For LiNbO3 (R3c), the task is to find the strain along [11-20] under uniaxial stress at which the mean nearest-neighbour distance comes to 1.913 Å, give or take 0.001 Å. The runs were done with r2SCAN in the unnamed code. Keep in mind that we can only run the calculations at -1.5, -1, -0.5 and 0 %, so the answer has to be one of those settings.

At −1 %, the starting point, the result is 1.906 Å.

The current result is too low, and stretching a crystal usually moves its atoms apart. Putting those two together, the next setting to try was 0 %. It gave 1.913 Å.

This is close enough to the target of 1.913 Å, and the search ends after two runs.